Adjustment of share of Te replaced by Se toward a set lattice parameter a for CdTe (wurtzite)

The target was a lattice parameter a of 4.606 Å for CdTe (wurtzite), within 0.010 Å, reached by varying the share of Te replaced by Se. The calculations used PBEsol in SIESTA. Runs were possible only at 0, 25, 62.5, 87.5 and 100 %.

A first calculation at 87.5 % returned 4.369 Å. One run below the target left the direction open, so the next was made at 62.5 %. It gave 4.439 Å. The last two results, joined by a straight line, pointed to about 3 %. The nearest setting was 0 %, which gave 4.611 Å. As this lay within the tolerance, the search stopped here, having used three runs.